Using the biaxial strain in the (001) plane to reach a given in-plane stress for PtRu (P4/mmm)

At what biaxial strain in the (001) plane does the in-plane stress of PtRu (P4/mmm) reach -7.3 GPa, to within 0.7 GPa? We answer this with calculations using r2SCAN in GPAW. The set of available settings is limited to -1.6, -0.8, +0.8 and +1.6 %.

Starting at -0.8 %, we obtain -3.5 GPa. Our value is too high. It is known that more stretching needs more tensile stress, so the search continues with -1.6 %. This gives -7.2 GPa. That is within the tolerance, so the search finishes after two runs.